**Adjusting the pressure to reach a set lattice parameter b in Cs4Ge3S3 (Fmm2)**

At which pressure does the lattice parameter b of Cs4Ge3S3 (Fmm2) come to 10.161 Å, within 0.010 Å? This was determined from r2SCAN calculations performed in GPAW. Runs are available at 0, 0.5, 1 and 1.5 GPa and at no other settings.

We began at 0 GPa, which yielded 10.385 Å.

The current result was too high, and given that pressure usually shortens the lattice parameters, the appropriate next setting was 1 GPa. This run returned 10.222 Å.

A straight line through the last two points reaches the target at about 1.37 GPa. The nearest available setting is 1.5 GPa, which gave 10.158 Å.

The result is within the tolerance, and no further runs were needed. In total the search took three runs.